The goal is a pressure of 5.4 GPa for Ge (fcc), within 0.2 GPa. We vary the volume per atom and calculate each setting with RPBE in VASP. We pick the answer from 17.665, 18.468, 18.479, 20.074, 20.876, 21.679 and 22.482 Å³, because those are the only settings we can run.

We begin with 20.074 Å³, which gives 0.1 GPa.

The current value is too low. Physics tells us that a smaller volume means a higher pressure. On that basis we pick 18.479 Å³ next and get 5.4 GPa.

This meets the target of 5.4 GPa within the tolerance, which ends the search after two runs.